### Crystals that contain lithium screened for a target Debye temperature

From a set of 11 crystals that contain lithium, a crystal with a Debye temperature of 317.3 K (tolerance 10.0 K) is sought. The calculations are carried out with SevenNet-l3i5 in SevenNet 0.13.0, for one candidate at a time.

The following table lists the volume per atom of the candidates, taken from previous calculations.

```
candidate    structure  volume per atom (Å³)
Li2TaNbO6         Pmm2                 12.94
LiBiO3            R-3c                 12.58
NaLiTaNbO6          C2                 13.48
Li3La2YO6         C2/m                 17.23
CsLiCrO4         F-43m                 20.45
LiMg2Au          P-3m1                 18.68
CaLiAlAu         F-43m                 18.99
LiInSnO4        Pmc2_1                 12.61
KLiTa2O6          Cmmm                 12.71
NaLiAl2O4         C2/m                  9.11
LiInSeS     I2_12_12_1                 25.24
```

The search is guided by earlier results for crystals that contain lithium: in these, a larger volume per atom is mostly accompanied by a lower Debye temperature. The first candidate is Li2TaNbO6, whose Debye temperature comes out as 480.6 K. That is too high, so the next candidate has a larger volume per atom: LiMg2Au, at 18.68 Å³. It gives 159.0 K. The straight line defined by the last two results meets the target at a volume per atom of approximately 15.85 Å³. The next calculation is therefore for Li3La2YO6, whose volume per atom of 17.23 Å³ is the closest available, and it gives 322.0 K. The result is within the tolerance, and the search ends with this crystal.